# Determination of the pressure at which Li2TaPO6 (P4/m) attains a prescribed maximum zone-centre phonon frequency without LO shift

The pressure at which the maximum zone-centre phonon frequency without LO shift of Li2TaPO6 (P4/m) reaches 940.8 cm⁻¹, within 2.0 cm⁻¹, is determined from calculations with MACE-MPA-0+D3(BJ) in MACE. The settings accessible to the calculations are restricted to 0, 2, 4 and 8 GPa.

A first run at 2 GPa gives 917.0 cm⁻¹. The result falls short of the target. The direction of change cannot be inferred from one run alone, so a second run is made at 4 GPa. It gives 925.4 cm⁻¹. A straight line through the last two results reaches the target at about 7.7 GPa. The nearest available setting, 8 GPa, gives 941.3 cm⁻¹. The result therefore agrees with the target of 940.8 cm⁻¹ within the tolerance, so no further runs were made. In total, three runs were required.